### The elastic constant C12 of crystals of space group R-3m: a search for a set value

Which of 11 crystals of space group R-3m has an elastic constant C12 of 66.5 GPa, within 0.7 GPa? We calculate the elastic constant C12 for one candidate at a time, with rVV10 in the unnamed plane-wave code.

Earlier calculations give the mean nearest-neighbour distance of each candidate. The table below lists them.

```
candidate   mean nearest-neighbour distance (Å)
Sc2GeTe4                                 2.9333
Bi2Sb2S3                                 2.8663
Sb2Te2Se                                 3.0467
Ge3SnI8                                  3.0810
Ge4TeSe3                                 2.6356
SnI2                                     3.2336
PbAs2Te2S2                               2.8606
ZnCN2                                    1.4775
NiCl2                                    2.4202
Bi2TeSe2                                 3.0037
Ge4Te3Se                                 2.7129
```

Earlier results hold a useful hint for crystals of space group R-3m. Those with a larger mean nearest-neighbour distance tend to have a lower elastic constant C12. So the mean nearest-neighbour distance guides the search.

1. The search begins with Bi2TeSe2, which gives 23.7 GPa.
2. Too low. We need a smaller mean nearest-neighbour distance, so we take NiCl2 (2.4202 Å). It gives 29.3 GPa.
3. This lies below the target. So we move to a smaller mean nearest-neighbour distance. ZnCN2 has 1.4775 Å and gives 66.7 GPa.

It is within the tolerance, so the search ends with this crystal.